### Reaching a target strain normal to the plane for MgZnCd2O4 (P3m1) by adjusting the biaxial strain in the (10-10) plane

Which biaxial strain in the (10-10) plane gives MgZnCd2O4 (P3m1) a strain normal to the plane of 2.153 %? We accept any result within 0.300 %. To find out, we run PBEsol calculations in Quantum ESPRESSO. Only the following settings can be chosen for a run: -2.4, -1.2, +1.2 and +2.4 %.

We begin at +2.4 %. The first run gives -3.044 %.
The current value is too low. Here the physics helps, since a crystal that is stretched in a plane usually gets thinner across it. The next setting is therefore -1.2 %. It gives 1.538 %.
The result got closer to the target. It still has not reached it. We go on to -2.4 % and get 3.193 %.
We are left with two neighbouring settings, -2.4 % and -1.2 %. Their results enclose the target, 2.153 %. Still, neither is close enough. The best we have is -1.2 %, which gives 1.538 %. A linear estimate puts the target at about -1.6 %.